Target: a film height of 3.096 Å for GeSnSe4 (single layer), within 0.006 Å, reached by adjusting the biaxial strain in its plane. Method: SevenNet-l3i5+D3(BJ), in SevenNet. Within this protocol, a run can be made at each of 0, +0.8, +1.6 and +3.2 %, and at no setting outside this list.

At 0 %, the starting point, the calculation gives 3.156 Å. The value obtained at the extreme setting used first is too high. This leaves only the settings on one side to be examined, beginning with +0.8 %, for which the calculation gives 3.126 Å. A linear estimate from the last two points puts the target near +1.60 %, so the run is made at +1.6 %, the closest setting available, and gives 3.096 Å. The result lies close enough to the target of 3.096 Å, and the search stops after three runs.